The question addressed here is at which biaxial strain in the (001) plane the mean nearest-neighbour distance of AlGa2As2P (Imm2) comes to 2.4545 Å within 0.0009 Å. Calculations with RPBE in GPAW provide the answer. Calculations are available only at the settings -1, -0.5, 0, +0.5 and +1 %.

The search begins at −0.5 %, where the result is 2.4477 Å.

The value obtained so far is too low. Since stretching a crystal usually moves its atoms apart, the next run uses +0.5 %, which gives 2.4570 Å.

By a linear estimate through the last two points, the target lies at about +0.23 %. The next run therefore uses 0 % and gives 2.4523 Å.

No available setting meets the target within the tolerance. The target of 2.4545 Å lies between the results for the neighbouring settings 0 % and +0.5 %, but neither result is close enough. The nearest is 0 %, with 2.4523 Å, and a linear interpolation between the two reaches the target at about +0.23 %.